Finding the biaxial strain in the (110) plane that gives Na2Se (antifluorite) a target minimum direct gap

For Na2Se (antifluorite), we seek the biaxial strain in the (110) plane at which the minimum direct gap equals 1.90 eV within 0.01 eV, using PBEsol calculations in Elk. For reference, the available settings are -1, 0, +1 and +2 %, and no others.

At 0 %, the first calculation yields 2.01 eV. The value is above the target, and a single run cannot tell the direction, so we try +1 % next. The result is 1.94 eV. A straight line through the last two runs reaches the target at about +1.6 %. The nearest available setting is +2 %, which gives 1.87 eV. No setting meets the target of 1.90 eV. The neighbouring settings +1 % and +2 % give results on either side of it, and both fall outside the tolerance. Of these, +2 % comes closest at 1.87 eV. Interpolating linearly, the target would be reached at about +1.6 %.